Matching a wanted band gap within a set of crystals that contain oxygen

Which of these 14 crystals that contain oxygen has a band gap of 2.05 eV, within 0.30 eV? To find out, we calculate the band gap candidate by candidate, with GLLB-SC in GPAW 26.7.0. The crystal structures used here had been relaxed beforehand with PBEsol. Below, the candidates are listed with their mean atomic mass, which we know beforehand.

| candidate | mean atomic mass (u) |
|---|---|
| GaHO2 (Pmn2_1) | 25.7 |
| BaZr2SnO6 (P4/mmm) | 53.4 |
| PbZrO3 (cubic perovskite) | 69.3 |
| HfSn3O8 (Pmmm) | 55.2 |
| SnSiO4 (F-43m) | 35.1 |
| NaNO3 (R-3c) | 17.0 |
| SiGe3O8 (R-3) | 31.2 |
| Y2Si2O7 (P2_1/c) | 31.5 |
| ZnO (P6_3mc) | 40.7 |
| Al2SiGeO7 (Cm) | 24.2 |
| TiO2 (P4_2/mnm) | 26.6 |
| ZrPbSeO2 (P4/mmm) | 81.9 |
| Na2SiO3 (Cmc2_1) | 20.3 |
| K3NaS2O8 (P-3m1) | 23.7 |

For crystals that contain oxygen, earlier results suggest a simple trend: the mean atomic mass and the band gap tend to move in opposite directions, so a higher mean atomic mass mostly means a smaller band gap. We let this trend guide the search. The first candidate is TiO2, and its band gap comes out as 3.82 eV. That lies above the target, so we look for a higher mean atomic mass. The choice is ZnO, whose mean atomic mass is 40.7 u, and the result is 2.24 eV. The result lies within the tolerance, which makes this the crystal sought. No further candidates need to be checked.